To find the share of Cl replaced by Br at which the formation energy of ZrHfCl8 (P2) is -1.85 eV/atom, within 0.02 eV/atom, I ran a series of calculations with optB88-vdW in CP2K. The settings open to us are 0, 37.5, 50, 87.5 and 100 %, and no other values can be run.

At 50 %, the first calculation came out at -1.96 eV/atom. This was below the target, but with only one run I could not tell which direction to take, so I tried 0 % next and got -2.13 eV/atom. A straight line through the last two runs reaches the target at about 82 %, and the nearest setting available is 87.5 %, which gave -1.84 eV/atom. Since this lies within the tolerance, the search was complete after three runs.